We seek the pressure at which NbN (NiAs type) has a lattice parameter a of 2.926 Å, to within 0.003 Å. The answer comes from PBE calculations run in Quantum ESPRESSO 7.5. No settings other than 0, 5, 10, 15 and 20 GPa can be run.

The first setting tried is 10 GPa. It gives 2.953 Å. Because pressure usually shortens the lattice parameters, the search can respond to a value that is too high in a definite way. It continues with 15 GPa. That run gives 2.940 Å.

The last two runs define a straight line that meets the target at roughly 20.4 GPa. The setting 20 GPa lies closest to this. It gives 2.928 Å. The target of 2.926 Å is thus met within the tolerance. The search ends after three runs.